**Sheets that contain sulfur: selection by interlayer binding energy**

Among 8 sheets that contain sulfur, one is sought whose interlayer binding energy equals 0.330 J/m² within 0.006 J/m². Each candidate is calculated in turn with rev-vdW-DF2 in Quantum ESPRESSO. Earlier calculations give the layer spacing of each candidate, as listed in the following table.

```
candidate                          form  layer spacing (Å)
NiSO              turned 180°, O over O              4.502
SnSeS            turned 180°, Se over S              6.855
SnTeS            turned 180°, Te over S              7.081
WS2                  parallel, S over W              6.220
In2SeS              parallel, S over In              8.273
HfSeS              parallel, Se over Hf              6.191
TaS2          parallel, S over a hollow              6.095
MoSeS      turned 180°, S over a hollow              6.421
```

Among sheets that contain sulfur, a larger layer spacing has mostly gone with a lower interlayer binding energy in earlier results, and the search makes use of this. The calculation for SnTeS, the first candidate, gives 0.209 J/m². The value falls short of the target. The next choice is TaS2, which has a smaller layer spacing of 6.095 Å, and the calculation gives 0.371 J/m². Drawing a straight line through the two most recent results points to a layer spacing near 6.345 Å. Among the crystals left, MoSeS, at 6.421 Å, is nearest, and its result is 0.326 J/m². Since this result is within the tolerance of the target value, the search among the candidates is complete.